Matching a target minimum direct gap among crystals of space group Fm-3m

Calculations with PBE0@PBE, run in GPAW, are made one candidate at a time to find which of 10 crystals of space group Fm-3m reaches a minimum direct gap of 2.7 eV, within 0.2 eV. Before these calculations, all structures were relaxed with PBEsol.

For every candidate, the mean atomic mass is known in advance and given below.

```
candidate  mean atomic mass (u)
NaNF6                        19
Na2PtCl6                     50
InTl2BiF6                    85
Cs2TeI6                     128
Ba2NaClO6                    43
Na2TaNbO6                    42
NaAsF6                       26
NaSbF6                       32
Ba2MgWO6                     58
NaPF6                        21
```

Earlier results indicate that, for crystals of space group Fm-3m, the minimum direct gap is mostly smaller where the mean atomic mass is higher. The choice of candidates follows this pattern.

Calculating Ba2MgWO6 first gives a minimum direct gap of 5.4 eV. Too high. A higher mean atomic mass should help, so InTl2BiF6 (85 u) comes next and yields 2.6 eV. This meets the target: InTl2BiF6 gives 2.6 eV.